## Search for a target substitution energy among bismuth-doped crystals that contain germanium

I go through 12 bismuth-doped crystals that contain germanium one by one, calculating the substitution energy with r2SCAN in VASP, until one is within 0.10 eV of 0.72 eV.

I collect the change in volume per atom of each candidate from earlier calculations in the table below.

```
candidate,crystal structure,defect,change in volume (%)
Si4GeSn2C5,Pm,"Bi-doped, cell of 24 atoms",1.966
GeSnO4,P-42_1m,"Bi-doped, cell of 24 atoms",3.412
Si7Ge3Sn2,P3m1,"Bi-doped, cell of 36 atoms",0.714
Si3Ge3N8,R3,"Bi-doped, cell of 28 atoms",4.933
Mg8SiGe3,Pm-3m,"Bi-doped, cell of 24 atoms",3.054
MgGeP2,I-42d,"Bi-doped, cell of 32 atoms",2.916
Zn4GeSnO8,F-43m,"Bi-doped, cell of 28 atoms",7.844
Si4GeC,P3m1,"Bi-doped, cell of 24 atoms",3.352
ThRu2Ge2,I4/mmm,"Bi-doped, cell of 25 atoms",2.778
SiGe3Sn2N8,Pm,"Bi-doped, cell of 28 atoms",1.658
Si3Ge3SnC,Pmm2,"Bi-doped, cell of 32 atoms",1.045
PdIrGe,P4/nmm,"Bi-doped, cell of 24 atoms",2.916
```

I go by a trend from earlier results for bismuth-doped crystals that contain germanium: the ones with a larger change in volume per atom mostly also have a higher substitution energy.

The first crystal I calculate is Bi-doped PdIrGe, with a substitution energy of 1.14 eV. That is above the target. I move to a smaller change in volume per atom and take Bi-doped ThRu2Ge2 (2.778 %), which gives 1.98 eV. For Bi-doped ThRu2Ge2 the value went the wrong way despite its change in volume per atom, so the rule of thumb does not hold every time. The search continues. Since the value is too high, I pick Bi-doped Si3Ge3SnC, whose change in volume per atom is smaller at 1.045 %. Result: 0.75 eV. That is the one. I stop here.